### Locating a target minimum direct gap within a set of crystals that contain sulfur

Among 11 crystals that contain sulfur, we searched for one with a minimum direct gap of 1.231 eV, within 0.050 eV, calculating one candidate at a time with GPAW at the GLLB-SC level. All calculations were carried out on structures that had been relaxed beforehand using PBE+D3(BJ). The previously known mean atomic masses of the candidates are collected in the following table.

| candidate | structure | mean atomic mass (u) |
|---|---|---|
| Hf2PS2Cl | Pm | 81 |
| Ga6In6TeSe9S2 | P31m | 84 |
| PtSnSeS3 | P3m1 | 81 |
| ZrHf2Se4S2 | Cm | 92 |
| SiS2 | Ibam | 31 |
| ZrHf3S8 | P-3m1 | 74 |
| ZnPbSeS | P3m1 | 96 |
| WMo3S8 | P-6m2 | 61 |
| Mo4Se7S | Cm | 81 |
| Mo4Te3SeS4 | Cm | 81 |
| Mo2SeS3 | P-3m1 | 61 |

Earlier results for crystals that contain sulfur show that those with a higher mean atomic mass mostly have a smaller minimum direct gap. This guides the choice among the candidates.

1. A first calculation for ZnPbSeS gives 0.635 eV.
2. With the result below the target, we turned to ZrHf2Se4S2, whose mean atomic mass of 92 u is lower, and found 1.279 eV.

With this result, the search has found the crystal it was looking for, after two runs.